The search covers 10 crystals of four elements, looking for a mean nearest-neighbour distance of 2.16 Å give or take 0.04 Å. Each candidate is calculated in turn, with rev-vdW-DF2 in VASP 6.6.1.

The candidates, with their known mean atomic mass:

```
candidate    structure  mean atomic mass (u)
ScGe2BiSe5         R3m                    88
GaHgSeS            R3m                    95
FeCoTeSe          Pmm2                    80
Pt2SnSb2Te6        R3m                   138
VW2MoSe8          P2/m                    96
ScAuH2F2           R3m                    47
Ga2Tl2TeSe3       P3m1                   114
NaAgB2C2         P-3m1                    29
Co2SeSO          P-6m2                    49
GeBiSbTe4         P2/m                   131
```

For crystals of four elements, earlier results link a higher mean atomic mass with a larger mean nearest-neighbour distance in most cases. That trend steers the choice of candidate.

For Pt2SnSb2Te6, the first candidate, the mean nearest-neighbour distance is 2.92 Å. That is too high, so next comes a crystal with a lower mean atomic mass: FeCoTeSe, at 80 u. It gives 2.33 Å. Too high. The next candidate should have a lower mean atomic mass, so Co2SeSO (49 u) is tried. It gives 2.18 Å. That result meets the target of 2.16 Å, and the search stops after three runs.